Which of 11 crystals that contain zirconium has a band gap of 1.41 eV, within 0.09 eV? We calculate the band gap for one candidate at a time with LDA in GPAW with local orbitals. Before these calculations, all structures had been relaxed with r2SCAN+D3(BJ).

The mean atomic mass is already known for each candidate:

| candidate | mean atomic mass (u) |
|---|---|
| Zr2Sn3Se10 (C2/m) | 89 |
| ZrTiCl8 (P2) | 42 |
| ZrHfCl8 (P2) | 55 |
| ZrSn3S8 (P2/m) | 59 |
| ZrMoS4 (P-6m2) | 53 |
| ZrS2 (CdI2 type) | 52 |
| ZrHfTe2Se2 (P-3m1) | 114 |
| ZrTiP2Cl2 (Pm) | 45 |
| ZrTiTe4 (P2/m) | 108 |
| ZrTiI8 (C2) | 115 |
| ZrSn2Se3S3 (Cm) | 74 |

Among crystals that contain zirconium, a higher mean atomic mass mostly goes with a smaller band gap. Earlier results show this, and the search uses it.

The first candidate is ZrMoS4. Its band gap comes out as 0.00 eV.

This falls short. The next candidate, ZrTiP2Cl2, has a lower mean atomic mass of 45 u. Its result is 1.44 eV.

This crystal meets the target of 1.41 eV. The search ends here.